We have 12 crystals of space group Cm that contain sulfur and want the one whose shear modulus is 9.80 GPa, give or take 0.80 GPa. Using SevenNet-0 in SevenNet, we compute the shear modulus candidate by candidate. Earlier calculations give us the formation energy of every candidate, listed below.

```
candidate,formation energy (eV/atom)
Sn4Te3SeS4,-0.2711
MgCd4HgSeS5,-0.6673
Au2HgSiTe3S,-0.1702
GaCdCuS3,-0.5692
Cd4TeSeS2,-0.5780
ZnCd4HgS6,-0.5717
MgCd4HgSe4S2,-0.6522
In2Se2S,-0.5270
Be3HgS4,-0.6904
Sn4Se3S5,-0.3675
Ti4SN4O,-1.5688
Al3GaS6,-0.9327
```

Earlier results for crystals of space group Cm that contain sulfur show that those with a higher formation energy mostly have a lower shear modulus. We use this to guide the choice. We begin with GaCdCuS3, which gives 22.12 GPa. Above the target, so we choose Au2HgSiTe3S, whose formation energy of −0.1702 eV/atom is higher, and obtain 3.65 GPa. By a linear estimate, the target should sit at a formation energy near −0.3031 eV/atom. So we try Sn4Te3SeS4, whose formation energy of −0.2711 eV/atom is closest, and obtain 10.19 GPa. So this is the crystal we wanted, and the search ends here.